This experiment searches 15 crystals that contain tin for a band gap of 2.23 eV, allowing 0.07 eV either way. Each candidate is calculated separately with HSE06@PBE, using GPAW. Before these calculations, the crystal structures had been relaxed with PBE+D3(BJ). For every candidate, the mean atomic mass is known in advance:

```
candidate,mean atomic mass (u)
Sn3PbO4 (P4mm),78.4
HfSn2Se6 (C2/m),98.9
SnPbO2 (P4mm),89.5
MgSn2O3 (P2_1/m),51.6
SnS2 (I-42d),60.9
ZnSnO2 (Cm),54.0
PtSn2SeS5 (P3m1),74.6
GeSnS4 (I4_1/a),53.3
ZnSn2O3 (P2_1/m),58.5
SnS2 (CdI2 type),60.9
ZrSnN2Cl2 (C2/m),51.5
Ba2SnPbCl8 (P4mm),73.7
ZrHfSnSe6 (P3m1),95.8
CdSnO2 (P4/nmm),65.8
ZrHfSn2S8 (Pm),63.6
```

In earlier results for crystals that contain tin, those with a higher mean atomic mass mostly had a smaller band gap. This trend is used to decide which candidate to try next.

1. Candidate 1 is SnS2 (CdI2 type), giving 2.05 eV.
2. Since the value is too low, the next crystal should have a lower mean atomic mass. The choice is ZnSnO2, at 54.0 u, and it yields 2.24 eV.

With this the search is complete. This crystal meets the target of 2.23 eV within the tolerance.